Searching crystals that contain arsenic for a target density of states near the Fermi level

Which of 8 crystals that contain arsenic has a density of states near the Fermi level of 0.416 states/eV per atom, within 0.020 states/eV per atom? We calculated the density of states near the Fermi level with r2SCAN in GPAW, one candidate at a time. The structures used here had been relaxed with rev-vdW-DF2. The known mean atomic mass of every candidate is listed below.

| candidate | structure | mean atomic mass (u) |
|---|---|---|
| WAsI | P-6m2 | 129 |
| GaBAsN | P3m1 | 42 |
| WAs2 | I4/mmm | 111 |
| WAsBr | P-6m2 | 113 |
| InAuAsCl | P3m1 | 106 |
| Ge2As2O5 | P-3m1 | 42 |
| TlAuAsCl | P3m1 | 128 |
| ScInAsI | P-6m2 | 90 |

For crystals that contain arsenic, earlier results show that the density of states near the Fermi level is mostly higher where the mean atomic mass is higher. The search made use of this. Ge2As2O5 was calculated first. It gives 0.050 states/eV per atom. The result falls short of the target. ScInAsI, with its higher mean atomic mass of 90 u, gives 0.356 states/eV per atom. The linear estimate for the mean atomic mass is 99 u. Among those left, InAuAsCl is closest, at 106 u. Its value is 0.422 states/eV per atom. The result is within the tolerance, so the search ends with this crystal after three runs.